Runs in VASP 6.6.1 with r2SCAN+D4 are used to find the biaxial strain in the (001) plane at which the volume per atom of InAs (zinc blende) comes to 27.70 Å³, to within 0.05 Å³. Runs are possible only at -2, -1, 0, +1 and +2 %.

At 0 %, the first calculation gives 28.19 Å³. The value so far is too high. Since stretching a crystal usually gives it more volume, the next setting is -2 %, on the side this points to. It gives 27.67 Å³. The result is within the tolerance. The search is complete after two runs. Interpolated between runs, the value would be exactly 27.70 Å³ at about -1.88 %.